Search among 13 crystals that contain chlorine for a band gap of 5.4 eV, within 0.2 eV. Each candidate is calculated separately with r2SCAN, using the unnamed plane-wave code.

The table below gives the known mean atomic mass of each candidate.

\begin{tabular}{lrr}
\hline
candidate & structure & mean atomic mass (u) \\
\hline
Cs2NaScCl6 & Fm-3m & 55 \\
KCl & P6/mmm & 37 \\
AgCl & NiAs type & 72 \\
CuCl & zinc blende & 49 \\
KCl & P6\_3/mmc & 37 \\
LuBi2ClO4 & P4/mmm & 87 \\
TlMnCl3 & cubic perovskite & 73 \\
CaClF & P4/nmm & 32 \\
NaGeCl3 & cubic perovskite & 40 \\
WCl6 & R-3 & 57 \\
AlCl3 & C2/m & 33 \\
Cs2Cl3 & P-3m1 & 74 \\
MnCl3 & ReO3 type & 40 \\
\hline
\end{tabular}

For crystals that contain chlorine, earlier results indicate that the band gap is mostly smaller where the mean atomic mass is higher. The choice of candidates follows this trend.

First candidate: AlCl3, with 5.9 eV. Too high. Next is a crystal with a higher mean atomic mass, namely KCl (P6_3/mmc) (37 u), which gives 5.3 eV. This crystal meets the target 5.4 eV within the tolerance, so it is the one sought. The search ends after two runs.